Which of 12 crystals of three elements has an effective hole mass of 0.7 mₑ, within 0.1 mₑ? Candidates are calculated one at a time, using PBEsol in VASP 6.6.1. Before these calculations, each structure was relaxed with r2SCAN.

Each candidate has a minimum direct gap from earlier calculations. These are listed below.

| candidate | minimum direct gap (eV) |
|---|---|
| Al3Ga4As7 (Cm) | 1.004 |
| Sc2AlN3 (C2/m) | 0.369 |
| ZrSiC2 (P6_3mc) | 0.858 |
| ScInO3 (R-3c) | 1.925 |
| Al5InP6 (Cm) | 1.465 |
| Ti2Si3C5 (P3m1) | 1.224 |
| ZrSnO3 (P4mm) | 2.066 |
| AlInO3 (R-3c) | 2.133 |
| CaZrO3 (P4mm) | 3.744 |
| B4PN3 (Cm) | 0.838 |
| NaAuTe4 (P2/c) | 0.852 |
| Sr3Ti2O7 (I4/mmm) | 2.123 |

Earlier results cover crystals of three elements. In these, the effective hole mass is mostly larger where the minimum direct gap is larger. The search uses this as a guide.

1. NaAuTe4 is calculated first. It gives 0.5 mₑ.
2. The result is too low. Next is Ti2Si3C5, with a larger minimum direct gap (1.224 eV). It gives 1.7 mₑ.
3. A straight line through the last two results points to a minimum direct gap of roughly 0.914 eV. Among those left, ZrSiC2 is nearest with 0.858 eV. Its result is 0.7 mₑ.

This crystal fits the requirement. No further candidates are needed.